At which strain along [100] under uniaxial stress does the mean nearest-neighbour distance of Zn6TeS5 (Cm) reach 2.335 Å, within 0.001 Å? Calculations with PET-OMAD-S in UPET are used to answer this question. Within this study, a crystal can be computed at -2, -1, 0, +1 and +2 % only.

Starting at 0 % gives a value of 2.339 Å.

It is well established that stretching a crystal usually moves its atoms apart. As the current result was too high, the setting −2 % was the sensible next choice, and it returned 2.331 Å.

The two latest results, joined by a straight line, suggest about −1.0 %. At −1 %, the closest available value, the calculation gives 2.335 Å.

The result falls within the tolerance, which concludes the search.